Among 12 crystals of space group P-3m1, we seek a minimum direct gap of 3.94 eV, allowing a deviation of 0.20 eV. Calculations with HSE06 in VASP proceed one candidate at a time. The geometries rest on PBEsol, with which we relax each crystal before the calculations reported here. Each candidate comes with a known mean atomic mass, listed here.

| candidate | mean atomic mass (u) |
|---|---|
| Ca3Sb2 | 72.8 |
| AlGa2InO6 | 37.7 |
| Ca3Bi2 | 107.6 |
| Rb4TiPtF12 | 45.2 |
| Rb4TiPtBr12 | 85.8 |
| NaLi2H3 | 6.6 |
| Hf2GeO6 | 58.4 |
| LaLuO3 | 72.4 |
| SnPb2Se3 | 128.3 |
| K2PdC2 | 41.7 |
| YGaN2 | 46.7 |
| Rb4TiPtCl12 | 56.1 |

The choice of the next candidate follows a trend seen in earlier results for crystals of space group P-3m1: a higher mean atomic mass mostly comes with a smaller minimum direct gap.

We begin with YGaN2, which gives 1.67 eV.

This result is too low, so we turn to a crystal with a lower mean atomic mass: NaLi2H3, whose mean atomic mass is 6.6 u. It gives 4.88 eV.

The value lies above the target. We therefore choose AlGa2InO6, with a higher mean atomic mass of 37.7 u, and obtain 3.95 eV.

Here the result agrees with the target of 3.94 eV, which identifies this crystal as the one sought.